**Searching crystals that contain zinc for a target effective hole mass**

The question here is which of 11 crystals that contain zinc has an effective hole mass of 1.5 mₑ, within 0.1 mₑ. The effective hole mass is calculated with PBEsol in VASP 6.6.1, one candidate at a time. We already have the minimum direct gap of every candidate from earlier calculations. These values are:

```json
[
  {"candidate": "Zn4Si2GeSnN8", "structure": "P1", "minimum direct gap (eV)": 1.9},
  {"candidate": "Zn4SiSn3P8", "structure": "C2", "minimum direct gap (eV)": 1.2},
  {"candidate": "ZnCd5SeS5", "structure": "P2", "minimum direct gap (eV)": 1.0},
  {"candidate": "ZnCd5Se4S2", "structure": "P3m1", "minimum direct gap (eV)": 0.6},
  {"candidate": "Zn3Te2S", "structure": "P3m1", "minimum direct gap (eV)": 0.4},
  {"candidate": "ZnCdPbSe3", "structure": "P3m1", "minimum direct gap (eV)": 1.3},
  {"candidate": "TiZnO3", "structure": "R-3", "minimum direct gap (eV)": 3.1},
  {"candidate": "CaZn3O4", "structure": "I-42m", "minimum direct gap (eV)": 1.5},
  {"candidate": "Mg6ZnS7", "structure": "R-3m", "minimum direct gap (eV)": 2.2},
  {"candidate": "Zn2SiO4", "structure": "Pbam", "minimum direct gap (eV)": 2.3},
  {"candidate": "ZnIn2SnO6", "structure": "R3", "minimum direct gap (eV)": 1.2}
]
```

In earlier results for crystals that contain zinc, the effective hole mass was mostly larger when the minimum direct gap was larger. The next candidate is chosen with this in mind.

The first candidate is Zn4Si2GeSnN8, whose effective hole mass comes out at 0.6 mₑ. Since the value falls short of the target, TiZnO3 was taken next because of its larger minimum direct gap of 3.1 eV. The result is 1.4 mₑ. This crystal meets the target of 1.5 mₑ, and the search stops after two runs.